**Setting thickness of a hydrogen-capped film with (10-10) faces to obtain a target ionisation energy for SiSn (P-3m1)**

The aim was to find the thickness of a hydrogen-capped film with (10-10) faces at which the ionisation energy of SiSn (P-3m1) reached 4.612 eV, within 0.020 eV. Calculations with r2SCAN in VASP 6.6.1 were used to answer this. Only the settings 3.7, 7.3, 11 and 14.7 Å were available for the runs.

The first run, at 3.7 Å, gave 5.027 eV.
A value that was too high came from the first run, which had used the setting at the end of the range. The search therefore continued with 11 Å on the only side left, and this run gave 4.603 eV.
This met the tolerance, and no further runs were needed. In total, two runs were made.